Among 9 films with (010) faces, we look for one whose electron affinity comes to 3.955 eV, with a tolerance of 0.080 eV. We compute the electron affinity candidate by candidate, using LDA in VASP. Each candidate's band gap is known from earlier calculations. The values are as follows.

```
candidate       crystal structure             film  band gap (eV)
TiSiO4(010)                  Cmmm            6.2 Å           1.37
Ga3AlAs4(010)                  Cm            4.0 Å           1.74
Ge2Sb2Se5(010)                 Cm            5.6 Å           0.85
CsPbBr3(010)                 Pnma            6.7 Å           3.25
SiSn(010)                    Imm2  4.2 Å, H-capped           0.57
LaYO3(010)                 P2_1/m            7.5 Å           2.92
Na2SO4(010)                  Fddd            4.8 Å           4.64
SrLiSb(010)                  Pnma            7.1 Å           1.09
Si2N2O(010)                Cmc2_1            8.2 Å           2.97
```

To choose the next candidate, I rely on earlier results for films with (010) faces: those with a larger band gap mostly have a smaller electron affinity. We begin the search with Si2N2O(010). Its electron affinity comes out as 3.803 eV. Because the result is too low, we move to a smaller band gap and choose LaYO3(010) (2.92 eV). Its result is 1.598 eV. With LaYO3(010), the result moves the wrong way, contrary to the rule of thumb. This shows that more than the band gap matters, so we keep searching. Since the last value is too low, the next candidate is Ge2Sb2Se5(010), with a smaller band gap of 0.85 eV. We obtain 3.865 eV. Drawing a straight line through the last two points, we find the target at a band gap of roughly 0.77 eV. We choose SiSn(010), whose band gap of 0.57 eV lies closest, and obtain 3.938 eV. This matches 3.955 eV within the tolerance, so the search ends here after four runs.